Finding the biaxial strain in the (001) plane that gives GaAlP2 (P-4m2) its target volume per atom

This memo tracks a search: for GaAlP2 (P-4m2), what biaxial strain in the (001) plane brings the volume per atom to 20.063 Å³ within 0.030 Å³? Each run uses PBEsol in VASP. The settings available for runs are -3, -2, -1 and 0 %, and only those.

At 0 %, the first result is 20.282 Å³. So far the result is too high. We know that stretching a crystal usually gives it more volume, so that points to -2 % as the next setting. It gives 19.848 Å³. The straight line through the two most recent runs hits the target around -1.0 %. At -1 %, the nearest available setting, we get 20.068 Å³. Close enough to the target of 20.063 Å³, so we are done after three runs.

The table below lists every run from this memo in the order it was carried out.

```
strain (%)  volume per atom (Å³)
0                         20.282
-2                        19.848
-1                        20.068
```